MoSe2 (P6_3/mmc): setting the lattice parameter c by pressure

Goal of this search: a lattice parameter c of 12.818 Å for MoSe2 (P6_3/mmc), with a tolerance of 0.020 Å. The setting varied is pressure. Calculations use r2SCAN+D3(BJ) in VASP. For this search, the available settings are 0, 1, 2 and 3 GPa. Values in between cannot be calculated.

The search begins at 0 GPa, with a result of 13.003 Å. We know that pressure usually shortens the lattice parameters. The current value is too high. This points to 2 GPa as the next setting. The result is 12.669 Å. The linear estimate from the last two runs is 1.1 GPa. Nearest to that is 1 GPa, which gives 12.812 Å. That is close enough to 12.818 Å. The search stops after three runs.